A wanted elastic constant C12 among crystals of the Cu3Au type that contain platinum

Which of these 9 crystals of the Cu3Au type that contain platinum has an elastic constant C12 of 145.19 GPa, within 3.00 GPa? I calculate the elastic constant C12 one candidate at a time, with SevenNet-0 in SevenNet.

The mean nearest-neighbour distance of every candidate is already known from earlier calculations. I list them here.

```
candidate	mean nearest-neighbour distance (Å)
Fe3Pt	2.64
MnPt3	2.78
FePt3	2.74
ScPt3	2.83
TiPt3	2.80
ThPt3	3.00
YPt3	2.92
InPt3	2.87
NiPt3	2.74
```

My choice follows earlier results for crystals of the Cu3Au type that contain platinum, in which the elastic constant C12 is mostly lower where the mean nearest-neighbour distance is larger. The first calculation, for MnPt3, gives 200.94 GPa. The result is above the target, so the next pick has a larger mean nearest-neighbour distance. That is YPt3, with 2.92 Å, and it gives 146.02 GPa. That is the crystal sought. I needed two runs to find it.